At which strain along [100] under uniaxial stress does MgGeO3 (C2/m) attain a volume per atom of 10.92 Å³ (tolerance 0.01 Å³)? This is addressed with PET-MAD-S 1.6 calculations performed in UPET 0.3.1. Calculations are available only at the following settings: -0.75, 0, +0.75 and +1.5 %.

The first run, at 0 %, gives 10.82 Å³.

The result so far is too low. Given that stretching a crystal usually gives it more volume, +0.75 % is chosen next and yields 10.87 Å³.

A straight line through the last two runs reaches the target at about +1.50 %. The nearest available setting, +1.5 %, gives 10.92 Å³.

As this is within tolerance of the target value, no further runs are needed.